Formation energy among crystals that contain indium

For 14 crystals that contain indium, the formation energy is calculated successively with r2SCAN in VASP 6.6.1 until one is found with a value of −0.296 eV/atom, within 0.040 eV/atom.

The mean nearest-neighbour distances of the candidates are known from previous calculations and are given below.

| candidate | structure | mean nearest-neighbour distance (Å) |
|---|---|---|
| In2AsN | Pmn2_1 | 2.2900 |
| AlGaIn6S8 | Amm2 | 2.4762 |
| ScGa2In3N6 | C2/m | 2.1959 |
| GaInSe2 | I222 | 2.6700 |
| ScAlInN3 | P-3m1 | 2.1797 |
| AlIn2Bi3 | P3m1 | 2.8372 |
| Al5In3As4P4 | P1 | 2.4340 |
| TiInP2 | P4/mmm | 2.5963 |
| InIr3 | Cu3Au type | 2.8009 |
| AlGaIn2N4 | Cm | 1.9647 |
| GaIn3As2P2 | Pmm2 | 2.4994 |
| AlIn2Sb2As | I-4m2 | 2.6780 |
| AlIn2Sb3 | Pm | 2.7442 |
| Ba2InSbO6 | P4/mmm | 2.1856 |

In crystals that contain indium, a larger mean nearest-neighbour distance has usually been associated with a higher formation energy. This observation, limited to crystals that contain indium, guides the order in which candidates are examined.

The search begins with Ba2InSbO6, for which the calculation gives −2.393 eV/atom.

Since the value falls short of the target, the search turns to a crystal with a larger mean nearest-neighbour distance, namely InIr3 (2.8009 Å). The result is 0.085 eV/atom.

Joining the last two results by a straight line indicates a mean nearest-neighbour distance of roughly 2.7063 Å for the target. The nearest remaining candidate is AlIn2Sb2As (2.6780 Å), which gives −0.283 eV/atom.

This crystal is therefore the one sought, and the search concludes.